The pressure giving GeSe (rock salt) a mean nearest-neighbour distance of 2.741 Å (within 0.002 Å) is sought. Each run uses PBEsol in GPAW 26.7.0. Runs are available only at 0, 1, 2 and 3 GPa.

First run at 0 GPa gives 2.777 Å. Because pressure usually brings the atoms closer together, a value that is too high calls for a step toward 1 GPa. Run at 1 GPa: 2.764 Å.

From a linear fit to the last two runs, target near 2.8 GPa. Closest setting 3 GPa gives 2.740 Å. That meets the tolerance. No further runs needed.